Tuning the volume per atom of AlB3N4 (Pm) by strain along [100] under uniaxial stress

Calculations with GFN1-xTB in tblite are used to find at which strain along [100] under uniaxial stress the volume per atom of AlB3N4 (Pm) equals 8.111 Å³, within 0.008 Å³. Calculations are available only at -1, 0, +1 and +2 %.

The calculation at 0 %, the first in the series, gives 8.048 Å³.
So far the value is too low. It is known that stretching a crystal usually gives it more volume, and this points to +2 % as the next setting. The calculation there gives 8.127 Å³.
The runs at 0 % and +2 % lie on either side of the target, so +1 %, between them, is tried. It gives 8.089 Å³.
No available setting meets the target of 8.111 Å³. Its value lies between the results for the neighbouring settings +1 % and +2 %, but both miss the tolerance. The nearest is +2 %, at 8.127 Å³, and a linear interpolation places the target at about +1.6 %.